A value of the pressure is sought for which BaTiSO2 (P4/mmm) has a lattice parameter a of 4.061 Å, within 0.003 Å. The lattice parameter a is calculated with PBEsol+U using SIESTA. Runs are limited to the following settings: 0, 2.5, 5 and 7.5 GPa.

The initial run is carried out at 2.5 GPa and gives 4.083 Å. Because pressure usually shortens the lattice parameters, a value that is too high indicates on which side the search should continue. Accordingly, 5 GPa is tried next, and 4.062 Å is obtained. The tolerance is met, and no further runs are needed. In all, two runs were made.